For MgMoN2 (P6_3/mmc) I look for the biaxial strain in the (0001) plane that brings the minimum direct gap to 1.767 eV, give or take 0.010 eV, using PBEsol in FLEUR MaX-R8.1. Runs are possible at -1.5, 0, +1.5 and +3 % only, so I have to work with those points.

First run at 0 %: 1.643 eV.

That is too low, and one run does not tell me which way to move, so I try +1.5 % next. It gives 1.548 eV.

The linear estimate from the last two runs is about -2.0 %. Nearest setting available: -1.5 %. Result: 1.762 eV.

That is inside the tolerance, and I need no further runs.